Setting the density of WMoTeSe3 (P3m1) through the choice of pressure

Question: at which pressure does the density of WMoTeSe3 (P3m1) reach 9.049 g/cm³, within 0.030 g/cm³? We answer it with calculations using PBE+D3(BJ) in VASP. The available settings are 0, 1.5, 3 and 4.5 GPa. There are no runs at any other setting.

We start at 3 GPa. That gives 8.986 g/cm³.

We know that pressure raises the density. With the current value too low, that points to 4.5 GPa, and the run there gives 9.156 g/cm³.

No available setting hits 9.049 g/cm³ within the tolerance. The two neighbours 3 GPa and 4.5 GPa bracket it, and of these 3 GPa is closer, at 8.986 g/cm³. Linear interpolation between them puts the target at about 3.6 GPa.